The target is a volume per atom of 8.28 Å³ for GaBN2 (R3m), within 0.03 Å³. The setting to vary is pressure. Each run uses LDA in CP2K 2026.2. The settings at which a calculation may be performed are restricted to 0, 5, 10 and 20 GPa.

At 0 GPa, the first run yields 8.44 Å³. So far the result was too high. It is known that pressure lowers the volume per atom. That pointed to 10 GPa as the next setting. The run gave 8.13 Å³. The last two runs give a straight line. That line hits the target at roughly 5.2 GPa. So the next run is at 5 GPa. It yields 8.28 Å³. The target is 8.28 Å³, and this is within the tolerance. We stop here.